This search asks which biaxial strain in its plane gives ZrPbBr6 (single layer) an ionisation energy of 7.39 eV, with a tolerance of 0.01 eV. The answer comes from a series of calculations with r2SCAN in VASP 6.6.1. Only -3, -1.5, 0, +1.5 and +3 % are available as settings for the runs, and any answer must be chosen from among them.

At 0 %, the starting point of the search, the result is 7.32 eV.

The value falls short of the target, but we need a second point to see the trend. At −1.5 % we obtain 7.24 eV.

The last two runs define a straight line that crosses the target at around +1.3 %. At +1.5 %, the closest setting to that, the result is 7.38 eV.

That result is close enough to the target, 7.39 eV, and the search ends after three runs.